# The minimum direct gap of crystals that contain selenium: a search for a given value

To find a crystal among 10 crystals that contain selenium with a minimum direct gap of 1.982 eV, within 0.070 eV, the candidates were calculated one by one with LDA, using Quantum ESPRESSO 7.5. The structures used here had previously been relaxed with PBE.

For all candidates, the mean atomic mass had already been established. It is listed below.

| candidate | structure | mean atomic mass (u) |
|---|---|---|
| Pb5Te3SeS | I4mm | 152.98 |
| Li8SeS3 | Pm-3m | 19.22 |
| Hg2Pb2Te3Se | Cm | 159.67 |
| K8SeS3 | Pm-3m | 40.66 |
| Na8SeS3 | Pm-3m | 29.92 |
| KNa2Se3 | Amm2 | 53.67 |
| Pb6Te3Se2S | C2 | 151.33 |
| Cd2SeS | R3m | 83.96 |
| ZnCdTeSe | R3m | 96.09 |
| MgCdSe2 | P3m1 | 73.66 |

Among crystals that contain selenium, earlier results had shown that a higher mean atomic mass was mostly accompanied by a smaller minimum direct gap. I used this to choose the next candidate.

The search began with MgCdSe2, which gave 1.023 eV.

As the result lay below the target, Li8SeS3 was taken next for its lower mean atomic mass of 19.22 u, and it gave 2.882 eV.

From the last two results, a straight line suggested a mean atomic mass of about 45.58 u. Among those left, K8SeS3 was nearest at 40.66 u, and its result was 1.982 eV.

This crystal therefore matched the target of 1.982 eV, and the search was complete after three runs.